Target: a formation energy of -0.23 eV/atom, within 0.02 eV/atom. Candidates: 11 crystals that contain sulfur. Method: PBEsol in SIESTA 5.4.2, one candidate per run.

From earlier calculations, the volume per atom is known for each candidate. The values are:

```
candidate	structure	volume per atom (Å³)
Cr2CuS4	C2/m	14.477
CdHg4Te4S	Imm2	33.156
VGaS4	Cmmm	18.641
Ga2AgAuS4	P222_1	21.261
KS	P6_3/mmc	39.923
CdS	P6_3mc	24.906
TaNb5S4O4	Pm	16.327
HfPt2SnS8	C2/m	20.863
NaCu4S2O2	P3m1	13.654
WS3	P4/mbm	30.417
ZrAu4S4	I-42m	22.058
```

For crystals that contain sulfur, earlier results link a larger volume per atom to a higher formation energy in most cases. Candidates are chosen with this in mind.

Run 1: Cr2CuS4, with a formation energy of -0.72 eV/atom. The value is too low. The candidate CdS has a larger volume per atom, 24.906 Å³, and its result is -0.66 eV/atom. Below target, so the next candidate is CdHg4Te4S, with a larger volume per atom of 33.156 Å³. It gives -0.21 eV/atom. CdHg4Te4S meets the target of -0.23 eV/atom with -0.21 eV/atom, after three runs.